The biaxial strain in the (0001) plane needed for a chosen mean nearest-neighbour distance in Y3Sc3InN7 (R3m)

For Y3Sc3InN7 (R3m), which biaxial strain in the (0001) plane brings the mean nearest-neighbour distance to 2.3379 Å, within 0.0020 Å? We calculate it with PET-OMat-S, using UPET. The available runs are at -1.5, -0.75, 0, +0.75 and +1.5 % only.

Starting from 0 %, we obtain 2.3468 Å. The current value is too high, and stretching a crystal usually moves its atoms apart. So the next run uses −0.75 %. The result is 2.3368 Å. This is close enough to 2.3379 Å, within the tolerance. The search ends after two runs.